We have 10 crystals of space group Cmcm. We want one with a band gap of 1.7 eV, give or take 0.2 eV. Each candidate is calculated separately with LAK in VASP 6.6.1. The atoms were not relaxed in these runs. That step had been done before, with PBEsol. Before any run, we have the mean atomic mass of each candidate. It is listed below.

| candidate | mean atomic mass (u) |
|---|---|
| NaVZnO4 | 29.04 |
| Hf2ZnO5 | 62.79 |
| SrSi | 57.85 |
| VPb3N3 | 102.08 |
| Au2PbP2 | 132.62 |
| Rb2PbO3 | 71.02 |
| CdAgPO4 | 45.04 |
| YScInN3 | 48.45 |
| MgSO4 | 20.06 |
| SrPb | 147.41 |

For crystals of space group Cmcm, a higher mean atomic mass mostly goes with a smaller band gap. That is what earlier results show. So it guides which candidate we pick.

We calculate MgSO4 first and get 6.5 eV. Too high. We move to VPb3N3, whose mean atomic mass is higher at 102.08 u. That gives 0.0 eV. Draw a straight line through the last two results. It puts the target at a mean atomic mass of about 80.63 u. Of the crystals left, Rb2PbO3 comes nearest, at 71.02 u. It gives 1.8 eV. This meets 1.7 eV within the tolerance. So the search has found its crystal.